The search covers 12 crystals of three elements. Goal: a band gap of 8.18 eV, within 0.10 eV. Each candidate is run separately with PBE0@PBE in GPAW. Geometries were taken from PBE+D3(BJ) relaxations done before these calculations.

Each candidate comes with a known mean atomic mass, as follows:

```
candidate,structure,mean atomic mass (u)
NbS2Cl2,C2/m,45.6
GaIn3Se4,Pm,91.3
MoTeS,Cm,85.2
GaSBr,Pmmn,60.6
AlH3O3,P2_1/c,11.1
WMoSe4,Pmma,99.3
In2SeS,C2/m,85.2
MgPbO2,P4mm,65.9
Zr2Br5Cl3,P1,68.8
Zr3Se2S4,C2/m,62.2
HgPbI4,P3m1,152.6
Sb8Se3S9,Pm,75.0
```

For crystals of three elements, a higher mean atomic mass has mostly come with a smaller band gap in earlier results, and the choice uses this.

1. The first candidate is WMoSe4. Its band gap comes out as 1.88 eV.
2. The last result is below the target, so the search moves to a lower mean atomic mass. NbS2Cl2, with 45.6 u, gives 2.93 eV.
3. Too low. A crystal with a lower mean atomic mass comes next: AlH3O3, at 11.1 u. It gives 8.24 eV.

Done in three runs: this crystal is the one that was looked for.